## Finding the strain along [110] under uniaxial stress that gives YSc2InN4 (I4/mmm) a chosen minimum direct gap

The question was at which strain along [110] under uniaxial stress the minimum direct gap of YSc2InN4 (I4/mmm) reached 0.58 eV, within 0.01 eV. We answered it with PBE calculations in Quantum ESPRESSO. The available settings were -4.5, -3, -1.5 and 0 %. No others could be used.

The search began at 0 %, which gave 0.71 eV.

The first run had used the setting at one end of the range. Its result was too high. Only settings on one side were left. The next was -3 %. It gave 0.58 eV.

This was within the tolerance. The search stopped.